### The maximum zone-centre phonon frequency without LO shift across crystals of space group P3m1: finding a match

Which of 12 crystals of space group P3m1 has a maximum zone-centre phonon frequency without LO shift of 193 cm⁻¹, give or take 20 cm⁻¹? To answer this, we calculate the maximum zone-centre phonon frequency without LO shift of one candidate after another, using PBEsol in the unnamed code. For each candidate we already know the mean atomic mass, as listed below.

| candidate | mean atomic mass (u) |
|---|---|
| HfNbWC3 | 82 |
| HfMoPC | 79 |
| B3SbAsP | 43 |
| VWCN | 65 |
| Ga6Sb2AsP3 | 69 |
| Nb2WCN2 | 68 |
| ZrTa2SiC4 | 66 |
| GaB2SbP2 | 46 |
| TiWSiC3 | 49 |
| Ga3SbP2 | 65 |
| Sn3TeSeS | 99 |
| Nb3VCN3 | 48 |

Since earlier results for crystals of space group P3m1 show that those with a higher mean atomic mass mostly have a lower maximum zone-centre phonon frequency without LO shift, we let the mean atomic mass guide our choice. The first candidate is B3SbAsP, and the calculation gives 755 cm⁻¹. The result lies above the target. Following the rule of thumb, we pick a crystal whose mean atomic mass is higher, namely Sn3TeSeS (99 u), and obtain 191 cm⁻¹. That makes this crystal the one sought, and no further candidates need to be checked.